At which share of Sb replaced by As the lattice parameter a of Ga2In4Sb3P3 (Cm) comes to 13.9062 Å, within 0.0200 Å, is settled here by calculations with PBEsol in VASP. Within this work, runs are possible at 0, 33.3, 66.7 and 100 % and at no other settings.

With 66.7 % as the first setting, the result is 13.7724 Å.

This is too low, and a single run does not show which way to go, so a second run is made at 100 %. It gives 13.6252 Å.

From a straight line through the last two points, about 36 % should reach the target. Running at the nearest setting, 33.3 %, gives 13.9159 Å.

With this value inside the tolerance, the search is complete after three runs.